## Finding the biaxial strain in the (11-20) plane that gives ZnS (wurtzite) a chosen band gap

This section searches for the biaxial strain in the (11-20) plane that brings the band gap of ZnS (wurtzite) to 2.192 eV, to within 0.005 eV, using PBEsol calculations in GPAW 26.7.0. For this question the available settings are -3, -2, -1 and 0 %. No other values can be computed.

At -3 %, the first run yields 2.248 eV. The search began at the edge of the available settings, where the result came out too high. This leaves one direction open, and the run with -1 % gives 2.192 eV. The target of 2.192 eV is met at -1 %, with a value of 2.192 eV, after two runs.